The aim is to find the biaxial strain in the (0001) plane at which ScIn3N4 (P3m1) has an in-plane stress of −1.9 GPa, to within 0.4 GPa. Runs are made with PBEsol in VASP 6.6.1. Only the following settings can be run: -1.6, -0.8, +0.8 and +1.6 %.

We start at −1.6 % and obtain −4.0 GPa. The value so far is too low. Since more stretching needs more tensile stress, the next setting should lie on the side that corrects this, so the next run uses −0.8 %. It gives −2.0 GPa. With this, the target −1.9 GPa is met within the tolerance. The search is complete.